The volume per atom of NbC (rock salt) is to reach 11.486 Å³ within 0.020 Å³. The biaxial strain in the (111) plane needed is found by calculations with r2SCAN in the unnamed code. The available settings are limited to -0.8, 0, +0.8 and +1.6 %.

At −0.8 % the value is 11.133 Å³. The value so far is too low. Since stretching a crystal usually gives it more volume, the next setting is +0.8 %, which gives 11.368 Å³.

The last two runs, joined by a straight line, put the target near +1.60 %. At +1.6 %, the closest setting available: 11.486 Å³. That matches 11.486 Å³ within tolerance, and the search stops here, after three runs.